Objective: identify which of 10 crystals of space group Pmn2_1 has a band gap of 1.4 eV, within 0.1 eV. The band gap is calculated for one candidate at a time with r2SCAN in GPAW.

For guidance, the previously known mean atomic mass of each candidate is listed.

| candidate | mean atomic mass (u) |
|---|---|
| Zn3MoN4 | 43.51 |
| TaNbO5 | 50.55 |
| InCuAg2 | 98.53 |
| MgCu2SiSe4 | 61.92 |
| HfWO5 | 63.19 |
| AlInSbAs | 84.62 |
| Ti2Ag2SiGe | 68.70 |
| TiWSi2 | 71.97 |
| TaNbO4 | 56.31 |
| ZrTiN | 51.03 |

The choice is guided by earlier results for crystals of space group Pmn2_1: in these, the band gap is mostly smaller where the mean atomic mass is higher.

The first candidate is InCuAg2. Its band gap is 0.0 eV. The value is too low. TiWSi2, with its lower mean atomic mass of 71.97 u, is calculated next and yields 0.0 eV. To raise the result, TaNbO5 is chosen, whose mean atomic mass is lower (50.55 u). Its value is 2.6 eV. Linear estimate: target at mean atomic mass ≈ 60.44 u. Nearest remaining candidate: MgCu2SiSe4, mean atomic mass 61.92 u. Result: 1.3 eV. The value lies within the tolerance around the target of 1.4 eV, so this crystal is the one sought.